Finding a crystal among crystals of space group Cm that contain sulfur that has the wanted density

Question: which of 10 crystals of space group Cm that contain sulfur reaches a density of 5.90 g/cm³, to within 0.09 g/cm³? Candidates are run one after another with PBE+D3(BJ) in VASP 6.6.1.

The table below gives the known mean atomic mass of each candidate.

| candidate | mean atomic mass (u) |
|---|---|
| TiSnSe2S2 | 65 |
| GaAuSeS | 94 |
| Se3S5 | 50 |
| Zr2Se3S | 75 |
| Mo3Te2S4 | 75 |
| ZrHfSe2S2 | 82 |
| Ga3Se2S | 67 |
| BiSb3Te3Se2S | 115 |
| Zr2Hf2Se3S5 | 78 |
| TiMoS4 | 45 |

Since earlier results for crystals of space group Cm that contain sulfur show a higher mean atomic mass mostly going with a higher density, the search follows that pattern when choosing candidates.

Starting with Zr2Se3S, we get 5.26 g/cm³.

Too low. We move to a higher mean atomic mass and try ZrHfSe2S2 (82 u), which gives 5.92 g/cm³.

So this is the crystal we were looking for.